### Adjusting biaxial strain in the (0001) plane to reach a set density in MoS2 (P6_3/mmc)

The aim was to find the biaxial strain in the (0001) plane at which the density of MoS2 (P6_3/mmc) reached 5.44 g/cm³, within 0.02 g/cm³. Calculations with vdW-DF-C09 in SIESTA 5.4.2 were used to answer this. The workflow allowed runs at -4.5, -3, -1.5 and 0 % and at no other settings.

A first calculation was made at 0 %. The result was 5.08 g/cm³. The current value was too low, and stretching a crystal usually lowers its density. Accordingly, −1.5 % was chosen as the next setting. Its run gave 5.20 g/cm³.

A straight line through the last two runs reached the target at about −4.5 %. The nearest setting available was −4.5 %, which gave 5.45 g/cm³. This met the tolerance, and no further runs were needed. In total, three runs were made.